Screening crystals that contain zinc for a wanted value of effective electron mass

The task is to pick from 11 crystals that contain zinc one whose effective electron mass is 0.745 mₑ, to within 0.020 mₑ. I run PW91 calculations in VASP 6.6.1 for one candidate after another. The geometries come from a prior relaxation with PBEsol.

For each candidate I already know the minimum direct gap from earlier calculations:

```
candidate          minimum direct gap (eV)
ZnCd3Se4 (P3m1)                       0.68
Zn4SiS6 (Cc)                          1.71
Zn2AlCuS4 (I-42m)                     1.80
ScZn2CuS4 (I-42m)                     2.00
Ti2ZnCdO6 (R3)                        3.14
Zn6Cd2SeS7 (P3m1)                     1.40
MgZnSn2O6 (R3)                        2.17
MgZnSi2O6 (R3)                        4.83
Mg3Zn5O8 (P3m1)                       1.38
MgHf2ZnO6 (R3)                        4.66
MgZnGe2O6 (R3)                        3.18
```

In earlier results for crystals that contain zinc, the effective electron mass is mostly larger when the minimum direct gap is larger. This tells me which candidate to try.

First I calculate Zn2AlCuS4: 0.196 mₑ.

The value is too low, so the next candidate is Ti2ZnCdO6, with a larger minimum direct gap of 3.14 eV. It yields 2.829 mₑ.

I draw a straight line through the last two results. It meets the target at a minimum direct gap near 2.08 eV, so I take ScZn2CuS4, with 2.00 eV, and get 0.738 mₑ.

With this I have found the crystal for the target of 0.745 mₑ after three runs.